We want to know the strain along [100] under uniaxial stress for which the uniaxial stress of AlGaSbAs (Pmm2) comes to 1.73 GPa within 0.20 GPa. Calculations with PBE, carried out in GPAW 26.7.0, will tell us. The calculations in this exercise can only be run at the following settings: -2, -1, +1 and +2 %.

At −2 %, where we start, the calculation gives −1.89 GPa. Our current result is too low, and we know that more stretching needs more tensile stress. This tells us which side of the range to search, and the next run, with +1 %, gives 0.88 GPa. A linear estimate from the last two runs puts the target at roughly +1.9 %. The nearest setting available is +2 %, which gives 1.71 GPa. This lies within the tolerance of the target, so the search ends here.